The aim is to find the biaxial strain in the (001) plane at which the electron mean free path at 300 K of Ti2Ag (I4/mmm) comes to 5.70 nm, within 0.10 nm. Calculations with PBEsol in the unnamed code are used for this. Runs may be made at -1.5, 0, +1.5 and +3 %. No other settings are possible.

A first run is made at 0 %. It gives 6.54 nm. Too high. With one run only, the direction is unclear, and a second run at +3 % is made. It yields 8.50 nm. By a linear estimate from the last two runs, the target lies near −1.3 %. The closest available setting, −1.5 %, gives 5.68 nm. This is within the tolerance, and the search ends here.